This part asks at which shear strain between [0001] and [1-100] the band gap of Al2Ga3As2P3 (R3m) comes to 1.028 eV, with a tolerance of 0.008 eV. To answer this, calculations were run with PBEsol in VASP 6.6.1. No settings other than 0, +1.5, +3 and +4.5 % can be used in the calculations.

The first run, at 0 %, gives 1.126 eV.

Since the first result was too high and it came from the setting at the very end of the range, the search had to move in the only direction left. This led to +3 %, which gave 1.028 eV. This result is close enough to the target of 1.028 eV, and the search stops after two runs.